### Selecting among crystals of three elements by maximum zone-centre phonon frequency without LO shift

Calculations with VASP 6.6.1 at the PBEsol level are applied to 13 crystals of three elements, one at a time, to find a crystal whose maximum zone-centre phonon frequency without LO shift is 396.1 cm⁻¹ within 20.0 cm⁻¹.

The table below lists the volume per atom of each candidate, taken from earlier calculations.

```
candidate,volume per atom (Å³)
W2MoO9 (P-3m1),13.74
HgZnTe2 (P3m1),31.19
AlCoAg2 (P4/mmm),14.22
Zn4Te3Se (P3m1),26.56
ScAl2N3 (P6_3mc),11.66
TiAl3Ni4 (Im-3m),12.10
Ga3SbAs2 (P3m1),24.63
Mg5ZnSe6 (Cmmm),19.92
RbKS (P4/nmm),32.64
Ti2Al5Co (P4/mmm),14.53
CaMgCl4 (P4/mmm),22.46
Nb6BiSb (Pm-3),18.30
ZnCdO2 (P4/mmm),11.60
```

Among crystals of three elements, earlier results indicate that a larger volume per atom mostly goes together with a lower maximum zone-centre phonon frequency without LO shift, which served as a guide in selecting the next candidate. The first candidate is Nb6BiSb, whose maximum zone-centre phonon frequency without LO shift comes out as 238.7 cm⁻¹. Since the target is undershot, the next candidate is W2MoO9, whose volume per atom is smaller at 13.74 Å³, and it returns 1033.2 cm⁻¹. The value lies above the target, which points to a candidate whose volume per atom is larger. For Ti2Al5Co, with 14.53 Å³, the result is 394.1 cm⁻¹. This crystal is therefore the one that was sought, and the search ended there.